Among 10 crystals of space group I-4, I looked for one with a longitudinal speed of sound of 6.91 km/s within 0.10 km/s, calculating the longitudinal speed of sound with SevenNet-l3i5 in SevenNet 0.13.0 for one candidate at a time.

Earlier calculations provide the mean nearest-neighbour distance for each of the candidates. These values are collected in the table below.

| candidate | mean nearest-neighbour distance (Å) |
|---|---|
| ZnCdSi2As4 | 2.44 |
| ZrHfSiGeO8 | 1.80 |
| ScSbO4 | 1.90 |
| AlAg2BSe4 | 2.28 |
| SrCaMo2O8 | 1.93 |
| BaSrTiSnO6 | 2.15 |
| YNbGe2O8 | 1.86 |
| MgZnSiGeP4 | 2.32 |
| Mg4ScNbO8 | 1.92 |
| MgCdPb2As4 | 2.69 |

The choice of candidates was guided by earlier results for crystals of space group I-4, in which a larger mean nearest-neighbour distance was mostly accompanied by a lower longitudinal speed of sound. The first candidate was AlAg2BSe4, for which I obtained a longitudinal speed of sound of 3.88 km/s. With the result too low, I selected YNbGe2O8, which has a smaller mean nearest-neighbour distance of 1.86 Å. It yielded 6.91 km/s. This crystal is therefore the one I was looking for.